Which of 10 crystals that contain nitrogen has a band gap of 2.279 eV, within 0.100 eV? The band gap is calculated for one candidate at a time with LDA in GPAW. Structures had previously been relaxed with PBEsol.

Known values of mean atomic mass for the candidates are as follows.

| candidate | mean atomic mass (u) |
|---|---|
| Al2GaAsN2 (Cm) | 38 |
| B4PN3 (P3m1) | 15 |
| Si5GeN8 (I-4) | 23 |
| Cr2Mo2CN3 (P-6m2) | 44 |
| GaAlN2 (F-43m) | 31 |
| Zr3Si3N8 (P-6) | 34 |
| Al2In2Sb2PN (P3m1) | 72 |
| ScAl2InN4 (Pm) | 34 |
| GaIn3AsN3 (Amm2) | 66 |
| YAl3N4 (P3m1) | 28 |

Candidates are selected according to a trend among crystals that contain nitrogen: earlier results show that a higher mean atomic mass mostly goes with a smaller band gap. Calculation begins with Si5GeN8, whose band gap is 3.500 eV. Too high, so the search turns to a higher mean atomic mass, choosing Al2GaAsN2 (38 u), which gives 0.000 eV. A straight line through the last two results puts the target at a mean atomic mass of about 28 u. Of those left, YAl3N4 comes nearest (28 u) and gives 2.345 eV. It is thus the crystal sought, found after three runs.